Problem: at which pressure does the band gap of CuAgCl2 (R3m) reach 0.49 eV, within 0.01 eV? Calculations with AM05 in VASP 6.6.1 answer this. Runs can be done only at 0, 1.5, 3 and 6 GPa.

A first calculation at 6 GPa yields 0.61 eV.
At the outermost setting the value was already too high. The remaining settings therefore all lie on one side, and 3 GPa comes next, giving 0.49 eV.
Here the result meets the target of 0.49 eV within the tolerance, and the search is finished.